Searching crystals that contain indium for a given Young's modulus

We have 11 crystals that contain indium, and we want the one whose Young's modulus comes to 163 GPa, give or take 8 GPa. Each candidate gets its own SevenNet-l3i5+D3(BJ) calculation in SevenNet. Each candidate's mean nearest-neighbour distance is already known from earlier calculations, and the table collects them:

| candidate | structure | mean nearest-neighbour distance (Å) |
|---|---|---|
| ScInO3 | R3c | 2.085 |
| Al2GaInSbAs3 | Cm | 2.513 |
| ScIn3O6 | R32 | 2.125 |
| Al4In4Sb4AsP3 | R3m | 2.501 |
| In7As3P3N | Imm2 | 2.507 |
| AlIn3P2O10 | P1 | 1.707 |
| AlGa2In3Se4S2 | Cm | 2.487 |
| InBN2 | P-4m2 | 1.781 |
| InN | zinc blende | 2.176 |
| GaIn5As6 | Cm | 2.586 |
| Sc5InN6 | P2/m | 2.242 |

We can use a trend from earlier results: among crystals that contain indium, when the mean nearest-neighbour distance goes up, the Young's modulus mostly goes down. So when the Young's modulus should be lower, we pick a candidate whose mean nearest-neighbour distance is larger.

Starting with Al4In4Sb4AsP3, the Young's modulus is 62 GPa. This is below the target. The next crystal is InN, whose mean nearest-neighbour distance of 2.176 Å is smaller. It gives 122 GPa. With the value below the target, ScInO3 is tried next for its smaller mean nearest-neighbour distance of 2.085 Å. The result is 174 GPa. A straight line through the two latest results crosses the target at a mean nearest-neighbour distance of about 2.104 Å. So we pick ScIn3O6, with 2.125 Å, and get 164 GPa. This is the crystal we were looking for, so the search ends here.